**Finding the strain along [110] under uniaxial stress that gives In3CuAs2Se2 (P-4m2) a chosen transverse strain**

The transverse strain of In3CuAs2Se2 (P-4m2) is to be brought to 1.271 %, within 0.100 %, by choosing the strain along [110] under uniaxial stress. PBEsol calculations in SIESTA 5.4.2 are used. Calculations are available only at -3, -1.5, +1.5 and +3 %.

The search starts at +3 %. This gives −1.152 %.

The result so far was too low. Since a crystal that is stretched in one direction usually shrinks across it, the next run used −1.5 %. It gave 0.603 %.

The last two runs define a straight line. It meets the target at about −3.2 %. The next run is at −3 %, the nearest setting. The result is 1.208 %.

The value is within the tolerance of the target, so the search stopped.